Setting the density of CoNiSiGe (P4mm) by varying the biaxial strain in the (100) plane

Which biaxial strain in the (100) plane gives CoNiSiGe (P4mm) a density of 7.621 g/cm³, allowing 0.008 g/cm³? The answer comes from calculations with PBEsol, run in VASP. Runs can only be done at -3, -1.5, 0, +1.5 and +3 %. Nothing in between is available.

The search begins at 0 %, with a result of 7.657 g/cm³. So far the result is too high. It is known that stretching a crystal usually lowers its density. This points to +3 % as the next setting, and it gives 7.584 g/cm³. The linear estimate from the last two runs puts the target near +1.5 %. We run at +1.5 %, the closest setting, and obtain 7.620 g/cm³. This meets the tolerance, which ends the search after three runs.